At which pressure does the density of PbTiO3 (P4mm) reach 8.383 g/cm³, within 0.060 g/cm³? Calculations with MACE-MPA-0+D3(BJ) in MACE answer this. The available settings are 0, 4, 8 and 16 GPa, and no others.

First run: 16 GPa. Result: 8.755 g/cm³. The value so far is too high. We know that pressure raises the density. So the next setting is 4 GPa. It gives 8.193 g/cm³. From the last two runs, a straight line puts the target at about 8.1 GPa. The nearest setting is 8 GPa. There we get 8.414 g/cm³. The value lies within the tolerance, so we stop.